Here 9 crystals that contain arsenic are searched for a band gap of 5.32 eV, within 0.20 eV. HSE06@PBE runs in GPAW take them one after another. These calculations used structures already relaxed with r2SCAN. Known in advance, the mean atomic mass of each candidate is listed below:

| candidate | structure | mean atomic mass (u) |
|---|---|---|
| Ga3AsP2 | P3m1 | 57.67 |
| Rb4CdAsP | R3m | 80.03 |
| AlAsO4 | P3_121 | 27.65 |
| AlGa2InAs4 | Cm | 72.62 |
| Cs3Bi2AsF18 | P-3 | 51.40 |
| AlGa2In2As5 | Cm | 77.07 |
| Ag3AsS3 | C2/c | 70.67 |
| B3AsO6 | C2 | 20.33 |
| LuAsO3 | R-3c | 59.58 |

Among crystals that contain arsenic, those with a higher mean atomic mass mostly have a smaller band gap, according to earlier results. The choice follows that. First up: AlGa2InAs4. Result: 1.16 eV. Too low. A crystal with a lower mean atomic mass comes next: AlAsO4, at 27.65 u. It gives 6.20 eV. Too high. A crystal with a higher mean atomic mass comes next: Cs3Bi2AsF18, at 51.40 u. It gives 5.20 eV. Cs3Bi2AsF18 meets the target with 5.20 eV, after three runs.